What biaxial strain in the (010) plane gives Ge6TeSe5 (C2/m) the mean nearest-neighbour distance we are after

The question was at which biaxial strain in the (010) plane the mean nearest-neighbour distance of Ge6TeSe5 (C2/m) reaches 2.6632 Å, to within 0.0009 Å. I've tried to answer it with r2SCAN calculations in VASP 6.6.1. The calculations can only be run at -3, -2, -1 and 0 %.

A first calculation at −2 % came out at 2.6742 Å.

Too high, then, though from one point there's no telling which way to go. I therefore did a second run at −1 %, which came out at 2.6693 Å.

A linear estimate from the last two points puts the target at roughly +0.2 %, so the next run was at 0 %, the closest available setting, giving 2.6628 Å.

That falls within the tolerance, so no further runs were needed.